Target: a Young's modulus of 307.28 GPa for OsSi (CsCl type), within 3.00 GPa. Calculations with PET-OMAD-S in UPET search over share of Os replaced by Ru. Only the settings 0, 25, 50, 75 and 100 % are available for runs.

Run one: 100 %, with 295.83 GPa. The first run used the extreme setting and gave a value that is too low, so only settings on one side remain. The next is 75 %, which gives 306.33 GPa. The result lies within tolerance, and the search is complete after two runs.